# Matching a target minimum direct gap within a set of crystals that contain sulfur

The question here is which of 11 crystals that contain sulfur has a minimum direct gap of 2.4 eV to within 0.1 eV. We calculate the minimum direct gap candidate by candidate with r2SCAN+rVV10, using VASP 6.6.1. Structural relaxation was carried out separately, with r2SCAN, ahead of these calculations. We start from the mean atomic mass, known in advance for all candidates:

```
candidate         mean atomic mass (u)
MgZn4S5 (R3m)                       45
Ca5SeS4 (C2/m)                      41
Pb10SeS9 (C2/m)                    122
ZnAg2SnS4 (I-4)                     66
K2VAgS4 (Fddd)                      46
Sn2SeS (P4/nmm)                     87
TiSnS4 (I-4)                        49
Pb4TeS3 (R-3m)                     132
LaCuSO (P4/nmm)                     63
InTlS2 (I4/mcm)                     96
CdCu2SiSeS3 (Cm)                    55
```

We are guided by earlier results for crystals that contain sulfur, in which a higher mean atomic mass mostly came with a smaller minimum direct gap.

First in line is TiSnS4. Its minimum direct gap is 1.6 eV. Since the value is too low, the next candidate should have a lower mean atomic mass. We chose MgZn4S5, with 45 u, and found 2.8 eV. Being above the target, this calls for a candidate with a higher mean atomic mass. K2VAgS4, at 46 u, gives 1.6 eV. None of the candidates left untried has a mean atomic mass between 45 u and 46 u, which is where the results and the search rule place the crystal we want. We therefore close the search without a match. Of all the crystals computed, MgZn4S5 came nearest, at 2.8 eV.